### A crystal with a chosen longitudinal speed of sound among crystals of space group Cm that contain nitrogen

The goal here is to find, among 10 crystals of space group Cm that contain nitrogen, one with a longitudinal speed of sound of 5.52 km/s, within 0.10 km/s. Candidates were calculated one after another with PET-OMat-S in UPET 0.3.1.

The mean atomic mass of every candidate is already known and is listed below.

| candidate | mean atomic mass (u) |
|---|---|
| YSc3AlInN6 | 37 |
| YInB2N4 | 35 |
| AlIn5P2N4 | 60 |
| ZrTi3CrN5 | 36 |
| Al3Ga3AsN5 | 36 |
| Al3Ga3P2N4 | 34 |
| Al2Ga2PN3 | 33 |
| YSc2AlN4 | 33 |
| Ta5NbC2N4 | 90 |
| Al3Ga3Bi2N4 | 64 |

Earlier data on crystals of space group Cm that contain nitrogen point the way here. Those with a higher mean atomic mass mostly show a lower longitudinal speed of sound.

Starting with ZrTi3CrN5, the calculated longitudinal speed of sound is 8.40 km/s. That is too high, so a crystal with a higher mean atomic mass comes next: Al3Ga3Bi2N4, with a mean atomic mass of 64 u. It gives 4.85 km/s. Drawing a straight line through the two most recent results gives a mean atomic mass of roughly 59 u. Among those left, AlIn5P2N4 (60 u) is nearest, and its result is 5.23 km/s. Since the value is too low, the next candidate should have a lower mean atomic mass. That is YSc3AlInN6, at 37 u, and it yields 7.64 km/s. No match found. The guiding rule and the data gathered point to a mean atomic mass from 37 u to 60 u, and none of the remaining candidates has one in that interval. Closest so far: AlIn5P2N4, with 5.23 km/s.